The in-plane stress of GaAlAs2 (P3m1) is to be brought to 2.36 GPa, within 0.30 GPa, by adjusting the biaxial strain in the (0001) plane. All runs use AM05 in VASP. The admissible settings are limited to -2, -1, +1 and +2 %.

The first run, at +1 %, gives 1.54 GPa. At this stage the result is too low. It is known that more stretching needs more tensile stress. The search therefore moves to +2 %, where the value is 2.97 GPa. The search ends without a suitable setting. Settings +1 % and +2 % are adjacent and bracket the target of 2.36 GPa, but both results fall outside the tolerance. Of the two, +2 % comes closest, at 2.97 GPa. A straight line between them would meet the target near +1.6 %.